**Search over shear strain between [110] and [001] for a prescribed mean nearest-neighbour distance of Ga4Sb2AsP (P-4m2)**

To identify the shear strain between [110] and [001] giving a mean nearest-neighbour distance of 2.4777 Å (tolerance 0.0004 Å) for Ga4Sb2AsP (P-4m2), we performed MACE-MPA-0+D3(BJ) calculations in MACE at several settings. Runs are available at 0, +1.12, +2.25 and +3.38 % and at no other settings.

Starting at 0 %, we obtain 2.4856 Å. Since the first run was made at an extreme setting and the value obtained was too high, the remaining settings all lie on one side. Of these, +2.25 % is the next, and it gives 2.4801 Å. From the last two runs, a linear estimate puts the target at approximately +3.2 %. At +3.38 %, the closest available setting, the value is 2.4776 Å. The target of 2.4777 Å is met at +3.38 %, where the value is 2.4776 Å. This required three runs in total.